## Finding the biaxial strain in the (11-20) plane that gives GaInO3 (R3c) a chosen minimum direct gap

Calculations with PBEsol in VASP 6.6.1 are used to find the biaxial strain in the (11-20) plane at which the minimum direct gap of GaInO3 (R3c) comes to 1.57 eV, within 0.01 eV. Only the settings -1.6, -0.8, 0, +0.8 and +1.6 % are available for runs.

The first run, at 0 %, gives 1.74 eV. With the result too high and only one point so far, a second run at −0.8 % is needed. It yields 1.80 eV. The last two results, joined by a straight line, reach the target at about +2.27 %. A run at +1.6 %, the nearest setting, gives 1.57 eV. This is close enough to the target to fall within the tolerance, and the search finishes with three runs.